Finding a crystal with the wanted effective hole mass among crystals that contain oxygen

Our target is an effective hole mass of 0.37 mₑ, within 0.07 mₑ, among 9 crystals that contain oxygen. The effective hole mass is calculated one crystal at a time with r2SCAN+rVV10 in the unnamed code. Before these calculations, the crystal structures were relaxed with a different method, r2SCAN.

We start from known values. Earlier calculations give the following minimum direct gaps:

```
candidate         minimum direct gap (eV)
LaMnPO (P4/nmm)                       1.2
LaMnAsO (P4/nmm)                      1.2
KScHf2O6 (Amm2)                       4.2
LaMnBiO (P4/nmm)                      0.9
Al2GeO4F2 (Pnma)                      5.2
TiSnO3 (P2_1/m)                       2.5
LaMnSbO (P4/nmm)                      1.0
TaVMoO8 (Cm)                          1.9
KLaHf2O6 (Amm2)                       4.3
```

For crystals that contain oxygen, earlier results suggest a simple rule: a larger minimum direct gap mostly means a larger effective hole mass. We follow it here.

We begin with KLaHf2O6, which gives 1.40 mₑ.

Above the target, so we choose TaVMoO8, whose minimum direct gap of 1.9 eV is smaller, and obtain 2.29 mₑ.

Contrary to the tendency, the result for TaVMoO8 moves away from the target. Other factors besides the minimum direct gap matter, and we go on. Since the result is above the target, we pick LaMnBiO, with a smaller minimum direct gap of 0.9 eV. Result: 0.34 mₑ.

That is within the tolerance, so the search is over.